### A search through films that contain bismuth for a specific minimum direct gap

To find which of 13 films that contain bismuth has a minimum direct gap of 1.550 eV within 0.080 eV, I calculated the minimum direct gap for one candidate at a time with PBEsol in GPAW.

Previous calculations have already provided the mean nearest-neighbour distance of all candidates, as shown here:

| candidate | crystal structure | film | mean nearest-neighbour distance (Å) |
|---|---|---|---|
| AgBi2S3Cl(010) | P2_1/m | 4.0 Å | 2.4667 |
| AgBiS2(11-20) | R-3m | 4.1 Å | 2.3867 |
| Bi2TeO2(101) | I4/mmm | 11.4 Å | 2.4014 |
| AlGaBi2(11-20) | P3m1 | 8.9 Å | 2.7208 |
| NbBiTe4(100) | Pmn2_1 | 3.8 Å | 2.6691 |
| CdBiS2Cl(001) | Pnma | 6.3 Å | 2.5940 |
| NbVBi2O8(100) | I-4m2 | 11.1 Å | 1.8630 |
| AlGa2Bi3(100) | I-4m2 | 9.0 Å | 2.7349 |
| Na3Bi(10-10) | P6_3/mmc | 4.7 Å | 2.9109 |
| NaBiTe2(11-20) | R3m | 10.5 Å | 2.9183 |
| TlBiS2(11-20) | R-3m | 8.2 Å | 2.6883 |
| Li3Bi(0001) | P6_3/mmc | 16.9 Å | 2.7320 |
| LaBiTeO2(101) | – | 8 Å, La at the surface | 2.4540 |

Earlier results for films that contain bismuth show that those with a larger mean nearest-neighbour distance mostly have a smaller minimum direct gap. That is a useful guide when choosing the next candidate.

First up is Na3Bi(10-10), with a minimum direct gap of 0.229 eV. That is too low, so the next candidate should have a smaller mean nearest-neighbour distance: AgBiS2(11-20), with 2.3867 Å. It gives 2.249 eV. Drawing a straight line through the last two points, the target sits near a mean nearest-neighbour distance of 2.5681 Å. The closest remaining crystal is CdBiS2Cl(001), at 2.5940 Å, which gives 1.057 eV. Fitting a straight line to the last two results gives a mean nearest-neighbour distance of about 2.5083 Å. The remaining candidate closest to that is AgBi2S3Cl(010) (2.4667 Å), and it comes out at 1.524 eV. So this crystal is the one, found after four runs.